The question now is at which biaxial strain in the (10-10) plane the mean nearest-neighbour distance of ZnHgTeSe (R3m) reaches 2.5071 Å, to within 0.0010 Å. I answer it with PBEsol calculations in SIESTA 5.4.2. Keep in mind that the only settings I am able to compute are -3, -2, -1 and 0 %.

I begin at 0 %, which gives 2.5340 Å. Since the value is too high and stretching a crystal usually moves its atoms apart, I shift to -1 %. The result there is 2.5248 Å. The linear estimate from the last two runs is about -2.9 %. The nearest setting I can use is -3 %, and there I obtain 2.5069 Å. That is within the tolerance, so I stop here.